## Which of the crystals that contain niobium reaches the wanted linear thermal expansion coefficient at 300 K

The question here is which of 11 crystals that contain niobium has a linear thermal expansion coefficient at 300 K of 13.10 ×10⁻⁶/K, within 0.20 ×10⁻⁶/K. The linear thermal expansion coefficient at 300 K is calculated for one candidate at a time with PET-OMAD-S in UPET. The table below lists the bulk modulus of each candidate, as known from earlier calculations.

```
candidate      structure  bulk modulus (GPa)
NbGa3             I4/mmm              122.63
NbCoSb      half-Heusler              154.27
LiNbS2          P6_3/mmc               80.42
Hf2NbC2N            I4mm              250.57
Nb2FeRuSb2         P-4m2              172.24
NbPt2               Immm              237.62
NbCu3Te4           P-43m               34.19
NbCo2Rh           P4/mmm              227.25
YNbO4               C2/c              149.95
Nb2MoB6             R-3m              256.34
NbIr              P4/mmm              252.90
```

For crystals that contain niobium, a higher bulk modulus has mostly been found together with a smaller linear thermal expansion coefficient at 300 K in earlier results. The search uses this to decide which candidate to calculate next.

Beginning with Nb2FeRuSb2, the workflow obtains a linear thermal expansion coefficient at 300 K of 7.89 ×10⁻⁶/K. This is too low, so the next candidate should have a lower bulk modulus. The choice is NbCu3Te4, whose bulk modulus is 34.19 GPa, and it gives 12.97 ×10⁻⁶/K. The result matches the target of 13.10 ×10⁻⁶/K within the tolerance, so the search stops with this crystal.